The pressure required for a target mean nearest-neighbour distance in Al3NiRu (I4mm)

The aim was to find the pressure for which the mean nearest-neighbour distance of Al3NiRu (I4mm) equals 2.5240 Å within 0.0020 Å. All runs used PBE in Quantum ESPRESSO 7.5. Calculations are available only at the following settings: 0, 2.5, 5 and 7.5 GPa.

We began at 5 GPa, which yields 2.5122 Å.

Because pressure usually brings the atoms closer together, a value that is too low indicates on which side the target lies. The next run was therefore made at 2.5 GPa and yielded 2.5236 Å.

The result is within the tolerance, so no further runs were required.